### What pressure gives Re (hcp) the Drude plasma energy we are after

To find the pressure at which Re (hcp) has a Drude plasma energy of 7.893 eV (within 0.010 eV), I did a series of PBEsol runs with GPAW. Bear in mind that the only settings available for runs are 0, 2.5, 5, 7.5 and 10 GPa.

I started at 5 GPa, which gave 7.850 eV.

Since the result is below the target and one run says nothing about the direction, I ran a second calculation at 2.5 GPa, which came to 7.793 eV.

A linear estimate from the last two points puts the target at roughly 6.9 GPa, so the next run was at 7.5 GPa, the closest available setting, giving 7.893 eV.

That falls within the tolerance, so no further runs were needed.

For reference, here are all the runs described above, in the order I did them.

| pressure (GPa) | Drude plasma energy (eV) |
|---|---|
| 5 | 7.850 |
| 2.5 | 7.793 |
| 7.5 | 7.893 |